# Finding a given maximum gap near the Fermi level among point defects in crystals that contain chlorine

Search among 9 point defects in crystals that contain chlorine for a maximum gap near the Fermi level of 2.0 eV (tolerance 0.1 eV). Each candidate run separately, PBE in VASP. Known values of distance to the site's neighbours from previous calculations, per candidate:

```
candidate   crystal structure                                                                defect  mean distance to neighbours (Å)
Li5PCl2                  P2/m                                            Mg-doped, cell of 32 atoms                             2.74
Rb3BrCl2                P-6m2                                            Se-doped, cell of 24 atoms                             3.50
BaSrCl2F2                Imma                                             I-doped, cell of 24 atoms                             3.40
Cs2InAgCl6              Fm-3m                                            Ga-doped, cell of 40 atoms                             2.43
CaH2CClO3                C2/m                                            Te-doped, cell of 32 atoms                             2.36
Na2HCl                   C2/m  S-doped, +0.5% biaxial strain in the (10-10) plane, cell of 36 atoms                             2.82
Ag3BrCl2                 Immm                                            Cu-doped, cell of 30 atoms                             2.87
GdCl3                  P6_3/m                                                              16.7% Sr                             3.03
NaAgCl2                  P2/m                                            Te-doped, cell of 24 atoms                             2.91
```

Earlier results for point defects in crystals that contain chlorine show that a larger distance to the site's neighbours mostly goes with a larger maximum gap near the Fermi level. This guides the choice of candidates here.

1. Start with Te-doped NaAgCl2: 1.5 eV.
2. Below target, so larger distance to the site's neighbours next: GdCl3 with 16.7% Sr, distance to the site's neighbours 3.03 Å, gives 2.0 eV.

This is the crystal sought. Search closed.